Calculations with PBEsol in VASP are used to establish the biaxial strain in the (001) plane that gives AlFeCu3Pd3 (P-4m2) a density of 9.34 g/cm³, to within 0.01 g/cm³. No settings other than 0, +0.8, +1.6 and +2.4 % are available for runs.

At +1.6 %, a value of 9.38 g/cm³ is obtained. So far the value is too high. It is known that stretching a crystal usually lowers its density, and the search is therefore moved to +2.4 %, where 9.34 g/cm³ results. Agreement with the target within the tolerance is reached, and the search is closed, two runs having been made.